We search 14 crystals of three elements for a transverse speed of sound of 2.1 km/s, within 0.1 km/s, calculating one candidate at a time with PET-OMAD-S in UPET.

Earlier calculations give the volume per atom for every candidate, as shown in the following table.

| candidate | volume per atom (Å³) |
|---|---|
| Ca3MgS4 (Pm-3m) | 21.231 |
| ScGaN2 (R-3m) | 10.279 |
| KZnP (P6_3/mmc) | 23.728 |
| MoSiC2 (P6_3mc) | 11.442 |
| AlIn2As3 (I-4m2) | 26.325 |
| LiGaC (P6_3/mmc) | 12.265 |
| YPd2Pb (Heusler) | 19.479 |
| Na4I3Cl (Pm-3m) | 30.600 |
| Ta2AlGe (Immm) | 16.414 |
| Sr2TeSe (P4/mmm) | 33.080 |
| TaNbN2 (Amm2) | 10.658 |
| Ti3VSi4 (Pm) | 14.059 |
| Zr2CN (P4/mmm) | 12.230 |
| Ga5AsP4 (I-4m2) | 20.600 |

Among crystals of three elements, a larger volume per atom has mostly gone with a lower transverse speed of sound in earlier results, and the search uses this as a guide.

1. We start with Ti3VSi4, which gives 4.7 km/s.
2. The value is too high, so we turn to Sr2TeSe, whose volume per atom is larger at 33.080 Å³. Its result is 2.2 km/s.

The crystal matches the target value 2.1 km/s within the tolerance, which ends the search.